The task for ZnCuS2 (Pmc2_1) is to find the strain along [100] under uniaxial stress that brings its volume per atom to 18.90 Å³, within 0.01 Å³, using PBE calculations in VASP. We can run at -2.25, -1.5, -0.75 and 0 %, with nothing in between.

The search starts at 0 %, which gives 19.00 Å³. Because stretching a crystal usually gives it more volume, a value that is too high means stepping toward -1.5 %. Result: 18.90 Å³. That is within tolerance, so the search stops here.